The ionisation energy of AlGaPN (P3m1) is to be brought to 5.112 eV (tolerance 0.030 eV) by varying the thickness of a film with (11-20) faces. Each run uses MS2 in VASP 6.6.1. The crystal structures were relaxed beforehand with PBEsol. Runs can be set up at 3.5, 5.2, 6.9 and 8.6 Å. Intermediate settings are not possible.

Starting at 5.2 Å, the result is 5.516 eV. Above target. To find the direction, a second run at 3.5 Å: 5.707 eV. That step went the wrong way. At 6.9 Å the result is 5.418 eV. Still short of the target. Next run further on, at 8.6 Å: 5.131 eV. The target was 5.112 eV, and this result is within tolerance. Done.